Which of 14 crystals of three elements has a minimum direct gap of 2.51 eV, within 0.09 eV, is determined by calculating the minimum direct gap for one candidate at a time with WC in Elk 10.4.9. All structures had previously been relaxed using PBEsol.

Each candidate is listed below with its known mean atomic mass.

```
candidate                  mean atomic mass (u)
NaInSe2 (R-3m)                               74
LiMgN (half-Heusler)                         15
InTlI2 (P4/mmm)                             143
CdHgS2 (P3m1)                                94
InBN2 (P-4m2)                                38
Al2InSb3 (P3m1)                              89
CaMg2As2 (P-3m1)                             48
KScO2 (R-3m)                                 29
ZrPdSn (half-Heusler)                       105
TaO2F (P4/mmm)                               58
HfPbO3 (cubic perovskite)                    87
NaAgCl2 (P-3m1)                              50
GaAlN2 (P3m1)                                31
Cd2SeS (P-4m2)                               84
```

A trend is known from earlier results for crystals of three elements: a higher mean atomic mass mostly goes with a smaller minimum direct gap. It is applied here to guide the choice. The minimum direct gap of InTlI2, taken first, comes out as 1.26 eV. With the result too low, CdHgS2 is calculated next, as its mean atomic mass of 94 u is lower. The value obtained is 0.15 eV. Contrary to the rule of thumb, the value for CdHgS2 lies further from the target. The mean atomic mass is therefore not the only factor, and the search goes on. As the last value lies below the target, KScO2, with a lower mean atomic mass of 29 u, follows. It yields 4.10 eV. The last two results, joined by a straight line, point to a mean atomic mass of about 55 u. The candidate TaO2F, with 58 u, lies closest and gives 2.47 eV. This result is close enough to 2.51 eV, and the crystal is taken as the one sought. In total, four runs were made.